At which biaxial strain in the (001) plane does the minimum optical phonon frequency of ThIr2Si2 (P4/nmm) reach 36 cm⁻¹, within 3 cm⁻¹? Calculations with SevenNet-0 in SevenNet answer this. Calculations can be run only at the settings -1.5, 0, +1.5 and +3 %, so the answer has to be taken from among these values.

The result of the first run, at 0 %, is 45 cm⁻¹. This is too high. With only one run, the direction is not yet known, so a second run is made at +3 %. It gives 26 cm⁻¹. The last two results, joined by a straight line, reach the target at about +1.4 %. A run at +1.5 %, the nearest setting, gives 42 cm⁻¹. Neither of the adjacent settings +1.5 % and +3 % gives a result within the tolerance, although the target of 36 cm⁻¹ lies between them. The nearer one is +1.5 %, with 42 cm⁻¹. If the result varied linearly between them, the target would be reached at about +2.1 %.